Screening of crystals that contain aluminium for a target effective hole mass

An effective hole mass of 0.599 mₑ, within 0.040 mₑ, is the target for a search among 9 crystals that contain aluminium. Each candidate is calculated in turn with PBEsol in VASP. For each candidate, the band gap has been obtained in earlier calculations. The values are as follows.

| candidate | structure | band gap (eV) |
|---|---|---|
| Al2In2Se3S3 | C2 | 0.72 |
| YAl6GaN8 | Pm | 2.75 |
| Li4Al3GaC4 | P-43m | 0.96 |
| Li3AlGaInO6 | Cm | 3.34 |
| ScAl2InO6 | P-3m1 | 2.90 |
| Sc2AlGaS6 | R3 | 1.46 |
| ScAlIn2N4 | I-4m2 | 0.84 |
| Al2Se3 | Cc | 1.83 |
| Na2AlBSe4 | I-4 | 2.54 |

Among crystals that contain aluminium, a larger band gap has mostly gone with a larger effective hole mass in earlier results. The choice of candidate is guided by this. The search starts with ScAlIn2N4, which gives 0.814 mₑ. As the last value lies above the target, Al2In2Se3S3, with a smaller band gap of 0.72 eV, follows. It yields 0.604 mₑ. This crystal is therefore the one sought, and the search ends after two runs.